Which biaxial strain in the (001) plane gives Si (C2/m) the wanted maximum zone-centre phonon frequency without LO shift

The goal is the biaxial strain in the (001) plane that brings the maximum zone-centre phonon frequency without LO shift of Si (C2/m) to 530.88 cm⁻¹, with a tolerance of 0.80 cm⁻¹. The runs use PBEsol in GPAW. The available runs cover -0.8, 0, +0.8 and +1.6 % and no other settings.

At 0 %, the first calculation yields 532.69 cm⁻¹.

Too high, and with only one run the right direction is unclear, so we probe +1.6 %, which returns 524.27 cm⁻¹.

The next run goes to +0.8 %, inside the interval from 0 % to +1.6 % that contains the target. It returns 528.93 cm⁻¹.

The search ends without a match. 0 % and +0.8 % are adjacent settings whose results enclose the target of 530.88 cm⁻¹, but neither lies within the tolerance. The best result comes from 0 %, which gives 532.69 cm⁻¹. Interpolating linearly, the target corresponds to about +0.39 %.

The table below lists all runs described above in the order in which they were made.

| strain (%) | max. phonon at Γ, no LO shift (cm⁻¹) |
|---|---|
| 0 | 532.69 |
| 1.6 | 524.27 |
| 0.8 | 528.93 |